Finding the strain along [0001] under uniaxial stress that gives NaLiNb2O6 (R3) a target volume per atom

Question: at which strain along [0001] under uniaxial stress does the volume per atom of NaLiNb2O6 (R3) come to 11.28 Å³, within 0.01 Å³? I answer it with r2SCAN calculations in VASP. The available settings are -2.4, -1.6, -0.8 and 0 %, and nothing in between.

Starting point 0 %. Result: 11.36 Å³.

Current result: too high. Because stretching a crystal usually gives it more volume, the next setting is −1.6 %. It gives 11.28 Å³.

That meets the target of 11.28 Å³, and I end the search.